Search among crystals of the Cu3Au type for a target transverse speed of sound

Which of 17 crystals of the Cu3Au type has a transverse speed of sound of 2.5 km/s, within 0.1 km/s? To answer this, PBEsol calculations in VASP 6.6.1 were run for one candidate at a time. Values of mean nearest-neighbour distance for all candidates were available from earlier calculations and are tabulated below.

| candidate | mean nearest-neighbour distance (Å) |
|---|---|
| La3Pb | 3.5263 |
| Fe3Cu | 2.4861 |
| AgIr3 | 2.7447 |
| NaIn3 | 3.2702 |
| NiTc3 | 2.6415 |
| Ti3Ag | 2.8512 |
| Pd3Ru | 2.7183 |
| VPd3 | 2.7131 |
| CoNi3 | 2.4491 |
| NiIr3 | 2.6631 |
| ZrCo3 | 2.6050 |
| AlPt3 | 2.7384 |
| Cd3Ni | 2.8955 |
| YPb3 | 3.3990 |
| LaPd3 | 2.9347 |
| ZrNi3 | 2.6143 |
| AuPt3 | 2.7968 |

The choice of candidates followed a trend seen in earlier results for crystals of the Cu3Au type: where the mean nearest-neighbour distance was larger, the transverse speed of sound was mostly lower.

Candidate 1, VPd3, gave a transverse speed of sound of 3.0 km/s. Too high. A larger mean nearest-neighbour distance was sought, and LaPd3, at 2.9347 Å, gave 2.3 km/s. A straight line through the last two results put the target at a mean nearest-neighbour distance of about 2.8714 Å. Of the remaining candidates, Ti3Ag came nearest (2.8512 Å) and gave 1.8 km/s. The result for Ti3Ag moved away from the target, against the rule of thumb, so the mean nearest-neighbour distance was not all that counted. The search continued. Since the value fell short of the target, Pd3Ru was chosen for its smaller mean nearest-neighbour distance of 2.7183 Å. Its result was 2.8 km/s. A linear estimate from the last two results placed the target near a mean nearest-neighbour distance of 2.7582 Å. The closest candidate left was AgIr3, at 2.7447 Å, which gave 2.5 km/s. The match was found here, after five runs.